MoO2 (single layer): lattice parameter a controlled by share of Mo replaced by Nb

To locate the share of Mo replaced by Nb that brings the lattice parameter a of MoO2 (single layer) to 2.8993 Å (tolerance 0.0080 Å), we carried out a series of optB88-vdW calculations with CP2K. Calculations are available only at the following settings: 0, 25, 50, 75 and 100 %.

At 0 %, the calculation gives 2.8333 Å. A value below the target at the limiting setting restricted the search to the settings on the opposite side. Accordingly, 50 % was chosen for the second run, and it gave 2.9173 Å.

The results at 0 % and 50 % bracket the target. A run at the intermediate setting 25 % gives 2.8775 Å. Neither 25 % nor 50 %, although adjacent and bracketing the target of 2.8993 Å, yields a result within the tolerance. The closest is obtained with 50 %, at 2.9173 Å. A linear estimate between the two results gives about 39 % for the point at which the target would be met.